### Adjusting shear strain between [001] and [110] to reach a chosen minimum direct gap in BaTiO3 (cubic perovskite)

The task was to determine at which shear strain between [001] and [110] BaTiO3 (cubic perovskite) has a minimum direct gap of 2.71 eV to within 0.01 eV. I answered it with mBJ runs in VASP. The geometries come from a prior relaxation with PBE. Calculations can be carried out at 0, +1.2, +2.4 and +3.6 % and at no other setting.

The first run, at 0 %, gave 2.76 eV. Because the first result was too high at the extreme setting, only one side of the range is left to search. I took +2.4 % next and obtained 2.66 eV.

From a straight line through the last two runs I expected the target near +1.2 %. The run at +1.2 %, the nearest setting, gave 2.71 eV. The result lies within the tolerance of the target, so no further runs are needed.